The search covers 10 crystals of space group R-3m that contain nitrogen and looks for an elastic constant C44 of 145.75 GPa ± 3.00 GPa. Each candidate gets its own MACE-MPA-0 calculation in MACE 0.3.16. Each candidate already has a calculated formation energy. The values are these:

| candidate | formation energy (eV/atom) |
|---|---|
| Ga3In2N5 | 0.120 |
| Zr2W3N5 | -0.670 |
| YSc2Al2N5 | -1.507 |
| YSc2Ga2N5 | -1.094 |
| Zr6NbN7 | -1.637 |
| Li2Pd3SN8 | 0.898 |
| Hf3Si3N8 | -1.115 |
| Y2ScAlN4 | -1.539 |
| YSc2In2N5 | -0.986 |
| Zr4NbN5 | -1.594 |

The choice follows a trend seen in earlier results for crystals of space group R-3m that contain nitrogen. Those with a higher formation energy mostly have a lower elastic constant C44.

We start with Hf3Si3N8. Its elastic constant C44 comes out as 127.39 GPa.

The value is too low. Next comes Y2ScAlN4, with a lower formation energy of -1.539 eV/atom, and it gives 110.61 GPa.

For Y2ScAlN4, the value moves the wrong way. The formation energy alone does not settle the outcome. Since the value is too low, we choose Zr6NbN7, whose formation energy is lower at -1.637 eV/atom. Its result is 146.06 GPa.

The result matches the target of 145.75 GPa within the tolerance. This is the crystal the search looks for.